### On the biaxial strain in the (0001) plane required for a prescribed minimum direct gap of GaS (P6_3/mmc)

The aim is to identify the biaxial strain in the (0001) plane for which GaS (P6_3/mmc) exhibits a minimum direct gap of 0.9 eV within 0.1 eV. The calculations employ PBEsol+D3(BJ) as implemented in GPAW 26.7.0. The set of settings at which runs were possible comprises -1.5, 0, +1.5 and +3 % and no others.

A first calculation is made at 0 %, giving 1.7 eV. This value is too high, and since a single run does not indicate the direction of change, a second run is made at -1.5 %. It gives 2.0 eV. From a linear estimate through the last two points, the target is expected near +4.0 %. We therefore run at +3 %, the closest available setting, and obtain 0.9 eV. This value lies within the tolerance, and the search therefore ends after three runs.